**Barium-doped crystals: selection by change in volume per atom**

Using r2SCAN in the unnamed plane-wave code, the change in volume per atom is calculated for candidates from a set of 11 barium-doped crystals, one after another, until one reaches 3.54 % within 0.09 %.

For each candidate, the distance to the site's neighbours has already been calculated. These values are given in the table that follows.

```
candidate  crystal structure                      defect  mean distance to neighbours (Å)
Cs3RbF4                Pm-3m  Ba-doped, cell of 32 atoms                           2.6194
SrSiO3      cubic perovskite  Ba-doped, cell of 40 atoms                           2.6430
LaYO3                    R32  Ba-doped, cell of 30 atoms                           2.6946
SrYCoO4                 I4mm  Ba-doped, cell of 35 atoms                           2.6888
Cs2MnTe2                C2/c  Ba-doped, cell of 30 atoms                           3.8716
Sr4Te3S                Pm-3m  Ba-doped, cell of 32 atoms                           3.3634
KLiTaNbO6                 R3  Ba-doped, cell of 40 atoms                           2.8118
CaPdBN                P4/nmm  Ba-doped, cell of 64 atoms                           2.7763
CaAl2Ni3              P6/mmm  Ba-doped, cell of 36 atoms                           3.2449
MgO2                    Pa-3  Ba-doped, cell of 48 atoms                           2.5391
ThWB4                   Cmmm  Ba-doped, cell of 24 atoms                           2.9656
```

Among barium-doped crystals, a larger distance to the site's neighbours has mostly gone with a smaller change in volume per atom in earlier results, and the search makes use of this.

The first candidate is Ba-doped Cs2MnTe2, whose change in volume per atom comes out as -2.17 %.

The result lies below the target, so the search turns to Ba-doped MgO2, whose distance to the site's neighbours of 2.5391 Å is smaller. Its calculated value is 5.04 %.

From the last two results, a linear estimate puts the target at a distance to the site's neighbours of about 2.8163 Å. The best match among the remaining candidates is Ba-doped KLiTaNbO6, with 2.8118 Å. It gives 1.38 %.

Drawing a straight line through the two most recent results points to a distance to the site's neighbours near 2.6509 Å. Among the crystals left, Ba-doped SrSiO3, at 2.6430 Å, is nearest, and its result is 1.43 %.

This is too low, so the next candidate should have a smaller distance to the site's neighbours: Ba-doped Cs3RbF4, with 2.6194 Å. It gives 3.60 %.

This crystal meets the target of 3.54 % within the tolerance, and the search ends after five runs.